For Al2Cu (antifluorite), the pressure is sought at which the mean nearest-neighbour distance equals 2.40 Å to within 0.01 Å. Each run uses PBE in SIESTA. The available settings are limited to 0, 5, 10 and 20 GPa.

We start at 10 GPa, which gives 2.44 Å. It is known that pressure usually brings the atoms closer together. With the value so far too high, the search moves to 20 GPa, which yields 2.39 Å. This meets the target of 2.40 Å within the tolerance, and no further runs are needed. An exact value of 2.40 Å corresponds, by interpolation between the runs, to about 18.00 GPa.